## The density of La2Lu2N3F3 (Pm) as a function of biaxial strain in the (001) plane

Calculations with PBEsol, run in VASP, were set up to find the biaxial strain in the (001) plane at which the density of La2Lu2N3F3 (Pm) reached 7.911 g/cm³, give or take 0.020 g/cm³. Only a fixed set of settings was available for the simulations: -2, -1, 0, +1 and +2 %.

The first run, at +2 %, gave 7.677 g/cm³. With the current value too low, the search drew on a basic fact: stretching a crystal usually lowers its density. Following it, the next run was made at 0 % and gave 7.832 g/cm³. According to a linear estimate from the last two points, the target lay at about -1.0 %. The run at -1 %, the nearest setting, gave 7.911 g/cm³. This result fell within the tolerance, so no further runs were needed. In all, the search took three runs.